**Which of the crystals that contain scandium has the band gap I need**

Which of these 16 crystals that contain scandium has a band gap of 1.40 eV, within 0.20 eV? I calculated the band gap with PW91 in VASP 6.6.1, one candidate at a time. I collected the formation energy of the candidates from earlier calculations in this table:

| candidate | structure | formation energy (eV/atom) |
|---|---|---|
| ScInN2 | P4/mmm | -0.7732 |
| ScN | rock salt | -1.9735 |
| ScVSbP | P6_3mc | -0.8138 |
| ScTaPb2O6 | Fm-3m | -2.4585 |
| Sc2AlGaO6 | P-6m2 | -3.0686 |
| ScGaF6 | R-3 | -3.3207 |
| Ba2ScNbO6 | P4/mmm | -3.1079 |
| ScAlO3 | cubic perovskite | -2.9620 |
| ScHgC2 | P4/nmm | 0.2721 |
| Mg2ScNbO6 | P4/mmm | -2.4597 |
| ScAgC2 | P4/nmm | 0.1316 |
| ScNb2 | P6_3/mmc | 0.2652 |
| ScAlO3 | P4/mbm | -3.1450 |
| ScAlGa2N4 | Pm | -0.9913 |
| Sc2Al2InN5 | C2/m | -1.1260 |
| LaLuYScO6 | R3 | -3.5476 |

Among crystals that contain scandium, a higher formation energy has mostly gone with a smaller band gap in earlier results, so I let that guide which candidate to try.

I began with ScVSbP and got 0.00 eV. Since the result is below the target, I picked ScN, with a lower formation energy of -1.9735 eV/atom. Its result is 0.00 eV. Below the target, so I went to a lower formation energy. Sc2AlGaO6 (-3.0686 eV/atom) gives 3.03 eV. Drawing a straight line through the last two results points to a formation energy near -2.4795 eV/atom. I ran Mg2ScNbO6, with -2.4597 eV/atom, and got 0.99 eV. That is too low, so next is a crystal with a lower formation energy: ScAlO3 (cubic perovskite), with -2.9620 eV/atom. It gives 1.43 eV. This crystal fits the target within the tolerance, and I stopped the search after five runs.